**Finding the strain along [001] under uniaxial stress that gives ZrS2 (P2_1/c) the wanted minimum direct gap**

At what strain along [001] under uniaxial stress does the minimum direct gap of ZrS2 (P2_1/c) come to 0.79 eV, within 0.01 eV? This is settled by calculations with GPAW 26.7.0 using PBEsol. Because runs can be performed only at -0.75, 0, +0.75 and +1.5 %, the discussion that follows is confined to these settings.

The opening run is made at -0.75 % and returns 0.89 eV. A value that is too high at the very end of the range leaves only the settings on one side to be tried, and the search accordingly moved to +0.75 %, where the result was 0.81 eV. Moving in the right direction without yet reaching the target, the search proceeds to +1.5 %, where the result is 0.79 eV. The result is therefore close enough to the target, and the search concluded after three runs.